Here the goal is a formation energy of -1.6085 eV/atom, to within 0.0900 eV/atom, and the candidates are 11 crystals of space group P4/mmm. Using PBE in VASP, we calculate them one at a time.

To guide the search, the mean atomic mass of each candidate is listed below:

| candidate | mean atomic mass (u) |
|---|---|
| CuW | 124 |
| CoNiPd2 | 83 |
| Ca2CuBiO4 | 52 |
| TaV2Fe9 | 65 |
| Lu2CrGa8 | 87 |
| Sr2TiBiSe6 | 91 |
| MgPb | 116 |
| Ni2PdPt | 105 |
| Ti3SnPb2O9 | 55 |
| Mn2NiAu | 91 |
| KSrNb2O6 | 41 |

Earlier results for crystals of space group P4/mmm offer a useful guide: those with a higher mean atomic mass mostly have a higher formation energy as well.

CoNiPd2 goes first, and its formation energy comes out at 0.0579 eV/atom. That is too high, so the next pick has a lower mean atomic mass: Ca2CuBiO4, at 52 u. It gives -1.5609 eV/atom. So this is the crystal we set out to find, and it took two runs to get there.